### Finding the biaxial strain in the (0001) plane at which HfMoN2 (P3m1) reaches a wanted volume per atom

We look for the biaxial strain in the (0001) plane at which HfMoN2 (P3m1) has a volume per atom of 11.078 Å³ (to within 0.020 Å³), using MACE-MPA-0 in MACE. Runs can be performed at -2.4, -1.6, -0.8 and 0 %, but not at any intermediate setting.

At 0 %, the first result is 11.175 Å³.

Because stretching a crystal usually gives it more volume, a value that is too high points toward −1.6 %. That run gives 10.957 Å³.

The last two runs suggest, on a straight line, a setting of about −0.71 %. We use −0.8 % and get 11.068 Å³.

This matches the target of 11.078 Å³ within the tolerance, so the search ends.